# Finding the biaxial strain in the (0001) plane at which CdPbSe2 (R-3m) reaches a chosen minimum direct gap

Our question concerns CdPbSe2 (R-3m): for which biaxial strain in the (0001) plane is its minimum direct gap equal to 0.54 eV, within a tolerance of 0.01 eV? We answer it by calculation, using VASP with TPSS. Before these calculations were made, the structures were relaxed with r2SCAN. It should be kept in mind that runs are possible at -1.5, 0, +1.5 and +3 % and at no other settings.

We begin at 0 % and obtain 0.69 eV.
We are above the target, and from one result we cannot yet tell the direction. We therefore calculate at +1.5 % as well, with the result 0.61 eV.
Assuming a straight line through the two most recent points, we expect the target at about +2.8 %. The run at +3 %, the nearest available setting, gives 0.53 eV.
This lies within the tolerance, and we stop the search at this point.